**The biaxial strain in the (0001) plane at which WMoB4 (P-3m1) reaches a given density**

At which biaxial strain in the (0001) plane does the density of WMoB4 (P-3m1) reach 9.71 g/cm³, within 0.03 g/cm³? Calculations with PBEsol in VASP answer this. For this question the available settings are -1.2, 0, +1.2 and +2.4 %, and the answer must be drawn from among them.

A first calculation at 0 % yields 9.88 g/cm³. It helps here to recall that stretching a crystal usually lowers its density. The value obtained so far is too high, so the next run uses +1.2 %, on the side this indicates, and yields 9.70 g/cm³. That is within the tolerance, and the search stops here.